Finding the pressure that gives Lu2Si2O7 (C2/m) a desired maximum zone-centre phonon frequency without LO shift

For Lu2Si2O7 (C2/m), we searched for the pressure that brings the maximum zone-centre phonon frequency without LO shift to 1138.4 cm⁻¹, allowing a deviation of 2.0 cm⁻¹, using r2SCAN as implemented in the unnamed plane-wave code. Runs are available at 0, 4, 8, 12 and 16 GPa and at no other settings.

A first run at 0 GPa returns 1107.3 cm⁻¹.
Because the first run was already at a limit of the range and came out too low, the remaining choices all fall on one side. 8 GPa was next in line and produced 1139.6 cm⁻¹.
This meets the target of 1138.4 cm⁻¹ within the tolerance, which concludes the search.